Which strain along [11-20] under uniaxial stress gives Zn2SeS (P3m1) a transverse strain of 0.29 %? A deviation of up to 0.06 % is accepted. The transverse strain is calculated with PBEsol in the unnamed code. The choice of setting is limited to -2, -1, +1 and +2 %.

The first run, at +2 %, gives -0.59 %.
So far the result is too low. We know that a crystal that is stretched in one direction usually shrinks across it. That points to -1 %, which gives 0.29 %.
At -1 % we have 0.29 %, close enough to 0.29 %. The search ends after two runs.